This entry looks for the strain along [001] under uniaxial stress at which NbCo4W (F-43m) has a uniaxial stress of -7.2 GPa, within 0.6 GPa. The runs use MACE-MPA-0 in MACE 0.3.16. Calculations can be run at -3, -1.5, +1.5 and +3 % and at no other settings.

Starting at +3 % gives a value of 6.0 GPa. The value so far is too high. It is known that more stretching needs more tensile stress. The next setting is therefore +1.5 %. It gives 3.1 GPa. A straight line through the last two runs reaches the target at about -3.8 %. The nearest available setting is -3 %. It gives -6.8 GPa. This lies close enough to the target of -7.2 GPa. The search stops after three runs.